We search 15 crystals of the CdI2 type for a maximum zone-centre phonon frequency without LO shift of 801 cm⁻¹, within 20 cm⁻¹, running rVV10 in the unnamed code on a single candidate at each step. The following table lists the volume per atom for each candidate, taken from earlier calculations.

```
candidate,volume per atom (Å³)
HfO2,14.1
NiSe2,19.1
PtS2,19.1
NiO2,10.0
MgI2,34.6
Al2Co,13.7
SiSe2,22.3
TaO2,12.8
SnO2,13.7
ZrTe2,31.4
CoBr2,24.6
TiTe2,28.0
GeO2,11.3
IrTe2,25.9
SiO2,9.7
```

Among crystals of the CdI2 type, a larger volume per atom mostly goes with a lower maximum zone-centre phonon frequency without LO shift, according to earlier results. The search uses this to choose among the candidates. A calculation on TiTe2 opens the search and returns 249 cm⁻¹. The result lies below the target. We move to a smaller volume per atom and take SiO2 (9.7 Å³), which yields 807 cm⁻¹. That identifies the crystal in question, which ends the search after two runs.